## A wanted density and where to find it among crystals of space group Fm-3m

The question is which of 8 crystals of space group Fm-3m has a density of 4.870 g/cm³ within 0.200 g/cm³. To answer it, we calculate the density with PBEsol in Quantum ESPRESSO, taking the candidates one by one.

For each candidate the mean atomic mass is already known, as the following table shows.

| candidate | mean atomic mass (u) |
|---|---|
| Sr2TiReO6 | 50.5 |
| K3PCl6 | 36.1 |
| Rb2InAgCl6 | 60.6 |
| BaGe2PbO6 | 58.6 |
| TiVCo6N2 | 48.0 |
| BaSrTi2O6 | 41.7 |
| K2NaAlF6 | 24.2 |
| Ru3Si | 82.8 |

Among crystals of space group Fm-3m, a higher mean atomic mass has mostly gone together with a higher density in earlier results. We use this trend to decide which candidate to try next. For the first candidate, Sr2TiReO6, the density comes to 7.032 g/cm³. Since the result is too high, K3PCl6 comes next. Its mean atomic mass of 36.1 u is lower. The calculation gives 2.043 g/cm³. If we draw a straight line through the last two results, the target falls at a mean atomic mass of roughly 44.3 u. The closest remaining candidate is BaSrTi2O6, at 41.7 u, which yields 5.693 g/cm³. So the search comes to an end without finding the crystal. If the guiding rule holds, its mean atomic mass ought to lie between 36.1 u and 41.7 u, and the results gathered so far agree with that, but no candidate we have not yet tried has a mean atomic mass in this range. The closest value we obtained was 5.693 g/cm³, for BaSrTi2O6.